Calculations with PBE+D3(BJ) in VASP are used to find the strain along [11-20] under uniaxial stress at which the volume per atom of Ga2In2Se3S (P3m1) matches 25.66 Å³, with a tolerance of 0.02 Å³. Runs were possible at -3, -2, -1 and 0 % only, and the discussion below is confined to these settings.

As a starting point, the calculation at 0 % gives 26.10 Å³. At -2 %, the calculation gives 25.81 Å³. This setting was selected because the preceding value was too high and because stretching a crystal usually gives it more volume. From the last two runs, a linear estimate gives about -3.0 %. Of the available settings, -3 % lies closest, and it yields 25.65 Å³. With this result, the target of 25.66 Å³ is met within the tolerance, and the search concludes after three runs.